The search covers 11 crystals that contain hafnium. Its aim is a band gap of 2.894 eV, within 0.100 eV. Each step is one calculation with PBEsol in GPAW.

Already known for all candidates is the mean atomic mass. It appears in the table.

```
candidate      structure  mean atomic mass (u)
Hf3SiO8             C2/m                 57.63
HfTiRu2O8           P4mm                 46.37
Zr3HfS8            P-4m2                 59.05
Sr4ZrHfTi2O12       Pmm2                 45.40
ZrHfN2            P4/mmm                 74.43
Zr2HfNbS8           Pmm2                 59.19
Hf2Ti3N5            C2/m                 57.06
HfZnP2               R3m                 76.45
BaHfN2O8           P-3m1                 39.32
Hf3Si5Ge4C4           Pm                 63.40
Sr2HfSnO6           Pmna                 56.84
```

This search draws on earlier results for crystals that contain hafnium. In those, the band gap was mostly smaller when the mean atomic mass was higher. The next candidate is chosen accordingly. The calculation for Hf3Si5Ge4C4 comes first. Its band gap is 0.000 eV. A result that is too low calls for a lower mean atomic mass. The candidate BaHfN2O8 has 39.32 u. It yields 3.079 eV. This is above the target. The next candidate should have a higher mean atomic mass. The choice is Sr4ZrHfTi2O12 (45.40 u), which gives 2.806 eV. This crystal meets the target of 2.894 eV. The search ends here.